Strain along [100] under uniaxial stress as a means of setting the density of MnCo7 (Cmm2)

The following runs, performed with MACE-MPA-0 in MACE 0.3.16, seek the strain along [100] under uniaxial stress that brings the density of MnCo7 (Cmm2) to 8.712 g/cm³, with a tolerance of 0.006 g/cm³. Calculations are available only at the following settings: 0, +1, +2 and +3 %.

The initial setting is +2 %, and the corresponding result is 8.749 g/cm³. So far the result is too high. It is known that stretching a crystal usually lowers its density. The search therefore moves to +3 %, which yields 8.709 g/cm³. The deviation from the target is within the tolerance, and the search stops here.